Using MACE with MACE-MPA-0, we calculate the transverse speed of sound of 11 crystals that contain lithium, one at a time, looking for a value of 2.718 km/s within 0.100 km/s.

For each candidate the mean nearest-neighbour distance is known from earlier work, and the values are shown below.

| candidate | structure | mean nearest-neighbour distance (Å) |
|---|---|---|
| Li3LaMn2 | P6/mmm | 2.756 |
| LiNi3Cu3Ge | Amm2 | 2.515 |
| Li2NbSbO6 | R-3 | 2.005 |
| LiAlPtSn | F-43m | 2.783 |
| Li4SiGeO6 | Cm | 1.774 |
| Ca3Li3CdPb | R-3m | 3.367 |
| LiCo2Sn | Heusler | 2.581 |
| CaLi4N2 | I4_1/amd | 2.021 |
| LiCuRu2O6 | R32 | 1.912 |
| Li6FeCl8 | Fm-3m | 2.541 |
| Li16TaNbP8O | R3 | 2.351 |

Earlier results for crystals that contain lithium show that those with a larger mean nearest-neighbour distance mostly have a lower transverse speed of sound, and we use this to guide the choice.

The search begins with LiAlPtSn, for which the result is 1.018 km/s. To bring the value up, we pick a crystal with a smaller mean nearest-neighbour distance: CaLi4N2, at 2.021 Å. This gives 4.478 km/s. A linear estimate from the last two results suggests a mean nearest-neighbour distance of about 2.409 Å. Among those left, Li16TaNbP8O is nearest, with 2.351 Å. Its result is 3.470 km/s. The last two results, joined by a straight line, point to a mean nearest-neighbour distance near 2.597 Å. We therefore try LiCo2Sn (2.581 Å), the nearest remaining candidate, and obtain 2.612 km/s. From a straight line through the two most recent results, we need a mean nearest-neighbour distance of about 2.553 Å. Li6FeCl8, with 2.541 Å, is the closest of the remaining candidates and gives 2.773 km/s. That matches the target of 2.718 km/s within the tolerance, and the search is complete after five runs.